**Setting the share of As replaced by P to match a wanted transverse speed of sound for GaAlAs2 (P-4m2)**

Goal of this workflow: a transverse speed of sound of 3.170 km/s (within 0.040 km/s) for GaAlAs2 (P-4m2), reached by adjusting the share of As replaced by P. Each run is a PET-OMat-S calculation in UPET. The settings available for a run are 0, 25, 50, 75 and 100 %, and nothing in between.

At 50 %, the first calculation comes out at 3.381 km/s. That is too high, and one run does not tell us which way to go, so we try 75 % next. It gives 3.627 km/s.

A straight line through the last two runs reaches the target at about 29 %. The nearest available setting is 25 %, which gives 3.183 km/s. Since the value is within the tolerance, the workflow stops at this point.